# Identifying, among crystals of space group Pm that contain selenium, a crystal with the required density

Among 12 crystals of space group Pm that contain selenium, we seek one whose density is 6.3 g/cm³ within 0.1 g/cm³, calculating candidates one by one with r2SCAN+rVV10 in the unnamed plane-wave code. The following table lists the known mean atomic mass of all candidates.

```
candidate,mean atomic mass (u)
Ge4TeSeS2,70.15
Bi3SbTe3Se3,136.84
W2Mo2Te7Se,127.65
Re2Mo2Te7Se,128.04
Pb4TeSeS2,137.44
Ge2SnPbSe4,98.38
Ge4TeSe2S,76.02
Sb4Te4SeS,110.85
Sc3SbTe3Se3,87.63
Sn4TeSeS2,93.19
Ge2Sn2Se3S,81.46
Ge3SnTe2Se2,93.72
```

Earlier results for crystals of space group Pm that contain selenium show that those with a higher mean atomic mass mostly have a higher density, and this guides the choice of candidate.

First in line is Ge3SnTe2Se2, with a calculated density of 5.8 g/cm³. This is too low, so a crystal with a higher mean atomic mass is taken next: Ge2SnPbSe4, whose mean atomic mass is 98.38 u. It gives 6.3 g/cm³. This is the crystal that was sought, and the search ends after two runs.